SIESTA calculations with AM05 guide the search. The target is a band gap of 1.529 eV for CdZnS2 (P3m1), within 0.010 eV. We vary the strain along [0001] under uniaxial stress. Only a fixed set of settings is available: -1, 0, +1 and +2 %.

The first run, at 0 %, gives 1.560 eV. The result lies too high. A single run cannot show the trend. We test +2 % and get 1.448 eV. The linear estimate from the last two runs is about +0.6 %. The nearest setting we can use is +1 %. The result is 1.506 eV. We find no suitable setting. The target of 1.529 eV falls between the results for the neighbouring settings 0 % and +1 %. Both lie outside the tolerance. Of the two, +1 % comes closest with 1.506 eV. Interpolating in a straight line, we estimate the target at about +0.6 %.